# Finding the thickness of a film with (001) faces that gives TiSi2 (Cmcm) the wanted density of states near the Fermi level

At which thickness of a film with (001) faces does the density of states near the Fermi level of TiSi2 (Cmcm) reach 0.498 states/eV per atom, within 0.020 states/eV per atom? We answer this with calculations using LDA in Quantum ESPRESSO 7.5. For this question, the runs are limited to 3.5, 5.3, 7.1 and 8.8 Å. Other settings cannot be computed here.

At 3.5 Å, the first calculation gives 0.723 states/eV per atom. Here is what we know so far: the first run used the end of the range, and its value is too high. The remaining settings all lie on one side of it. Trying 5.3 Å next, we get 0.505 states/eV per atom. So the answer is 5.3 Å, where the value is 0.505 states/eV per atom. That took two runs in all.